This memo records a search for the share of Na replaced by Ag at which NaLiSe (half-Heusler) has a lattice parameter a of 6.425 Å, within 0.010 Å, using PBE in VASP. The set of permitted settings is 0, 25, 50, 75 and 100 %. Runs outside this set are not possible.

The first run, at 100 %, gives 6.263 Å. The first run used an end setting of the range and the result was too low. Only settings on one side remain. The next run uses 50 %, which gives 6.370 Å. By a linear estimate, the target lies at about 24 %. Running at the nearest available setting, 25 %, gives 6.429 Å. The result meets the target of 6.425 Å within tolerance. The search ends after three runs.